## Search over biaxial strain in the (001) plane for a target volume per atom in Al4As3P (Pmm2)

This search fixes the biaxial strain in the (001) plane for which Al4As3P (Pmm2) reaches a volume per atom of 22.64 Å³, give or take 0.03 Å³. Calculations: r2SCAN, GPAW. We can run the calculations only at 0, +0.75, +1.5 and +2.25 %.

We begin with 0 %, which yields 22.32 Å³. The value so far is too low. Since stretching a crystal usually gives it more volume, the next run moves to +0.75 %, which gives 22.49 Å³. The linear estimate from the last two runs points to +1.41 %. We run at +1.5 %, the closest setting we have, and get 22.66 Å³. This is within the tolerance, so the search stops here.

The following table collects the runs above in chronological order.

| strain (%) | volume per atom (Å³) |
|---|---|
| 0 | 22.32 |
| 0.75 | 22.49 |
| 1.5 | 22.66 |